The formation energy of GaInP2 (Pmc2_1) is to be brought to −0.304 eV/atom, within 0.002 eV/atom, by adjusting the share of P replaced by As. Each setting is calculated with PBE using VASP. Calculations are available only at the following settings: 0, 25, 50, 75 and 100 %.

The first setting tried is 25 %, and the value there is −0.294 eV/atom. That exceeds the target, but one point alone does not indicate which way to go. A second run at 50 % gives −0.290 eV/atom. The change was in the wrong direction. Going to the other side, to 0 %, gives −0.304 eV/atom. This is within the tolerance, and the search ends after three runs.